Which biaxial strain in its plane gives WTe2 (single layer) an electron affinity of 3.50 eV, within 0.02 eV? Runs with PBE+SOC in VASP settle it. The available settings are -1.5, -0.75, 0, +0.75 and +1.5 %, and no others can be run.

The first run, at +1.5 %, gives 3.87 eV.

Starting at the extreme setting left a value that is too high. Every remaining setting lies on one side. The next run uses +0.75 % and gives 3.77 eV.

The last two results, joined by a straight line, hit the target at about -1.27 %. A run at -1.5 %, the nearest setting, gives 3.50 eV.

This is within the tolerance of the target, so the search ends.

The table gives every run from this text in the order it was made.

| strain (%) | electron affinity (eV) |
|---|---|
| 1.5 | 3.87 |
| 0.75 | 3.77 |
| -1.5 | 3.50 |